Using LAMMPS with MEAM, several runs were made to find the biaxial strain in the (11-20) plane at which Li (hcp) has a volume per atom of 21.90 Å³, allowing a difference of 0.05 Å³. Calculations can only be carried out at the following settings: 0, +1.2, +2.4 and +3.6 %.

The first run, at 0 %, gives 21.26 Å³.
Because stretching a crystal usually gives it more volume, and the value at this point is too low, it makes sense to move to +2.4 %. This run gave 21.91 Å³.
The result is within the tolerance, so the search is complete after two runs.